Adjustment of pressure to set the volume per atom of LiF (rock salt)

Calculations with PBE+D3 in SIESTA were used to find the pressure giving LiF (rock salt) a volume per atom of 7.964 Å³, within 0.030 Å³. Runs were possible only at the following settings: 0, 1.5, 3, 4.5 and 6 GPa.

The first run, at 0 GPa, gave 8.140 Å³. The value so far was too high. Since pressure lowers the volume per atom, the next run used 3 GPa, which gave 7.810 Å³. A straight line through the last two runs reached the target at about 1.6 GPa. The nearest setting available, 1.5 GPa, gave 7.949 Å³. This was close enough to 7.964 Å³, and the search was closed after three runs.